At what share of Li replaced by Mg does the maximum gap near the Fermi level of LiAlO2 (P4_12_12) reach 3.844 eV, within 0.040 eV? We answer this with PBEsol calculations in VASP 6.6.1. The settings open to us are limited to 0, 6.25, 12.5 and 25 %.

Starting at 0 %, we obtain 4.637 eV. Starting from an extreme setting gave a value above the target. That leaves only the settings on one side, and 6.25 % comes next, at 4.386 eV. From the last two runs, a linear estimate gives roughly 19.7 %. The run at 25 %, the closest available, yields 3.846 eV. That meets the tolerance, and the search finishes after three runs.